Using SevenNet-0 in SevenNet 0.13.0, I searched for the biaxial strain in the (001) plane at which SrZn2Ge2 (I4/mmm) has a volume per atom of 20.770 Å³, within 0.030 Å³. Settings other than -2, -1, 0, +1 and +2 % could not be run, so only those values are covered.

At 0 %, the first calculation comes out at 21.075 Å³. The value so far is too high. Since stretching a crystal usually gives it more volume, the next setting to try is -2 %, which gave 20.777 Å³. Close enough: the result is within tolerance, and two runs were needed in total.